Our question: among 12 silver-doped crystals, which one has a change in volume per atom of 0.90 %, to within 0.06 %? Each candidate is calculated separately with PBEsol in the unnamed code. Before we start, it helps to look at the distance to the site's neighbours of each candidate, which is known from earlier calculations.

| candidate | crystal structure | defect | mean distance to neighbours (Å) |
|---|---|---|---|
| AlCu | C2/m | Ag-doped, cell of 30 atoms | 2.647 |
| MgZnGe2O6 | R3 | Ag-doped, cell of 40 atoms | 2.145 |
| Mo | bcc | Ag-doped, cell of 32 atoms | 2.777 |
| FePt3 | P4/mmm | Ag-doped, cell of 32 atoms | 2.746 |
| ZnAl2O4 | spinel | Ag-doped, cell of 56 atoms | 2.088 |
| WN | WC type | Ag-doped, cell of 36 atoms | 2.340 |
| TiPtSi2 | Pm | Ag-doped, cell of 32 atoms | 2.725 |
| BiFeO3 | R3c | Ag-doped, cell of 40 atoms | 2.234 |
| FePd3 | Cu3Au type | Ag-doped, cell of 32 atoms | 2.730 |
| TaPd3 | I4/mmm | Ag-doped, cell of 36 atoms | 2.785 |
| TiReSi | P-62m | Ag-doped, cell of 27 atoms | 2.489 |
| Mg2Zn5O7 | R3m | Ag-doped, cell of 42 atoms | 2.191 |

Among silver-doped crystals, earlier results show that the change in volume per atom is mostly smaller when the distance to the site's neighbours is larger. This guides our choice of candidate. First up is Ag-doped MgZnGe2O6, for which we obtain 1.79 %. Too high. The next candidate should have a larger distance to the site's neighbours, so we take Ag-doped TiReSi, at 2.489 Å, and get 0.93 %. This lies within the tolerance, so the search ends with this crystal.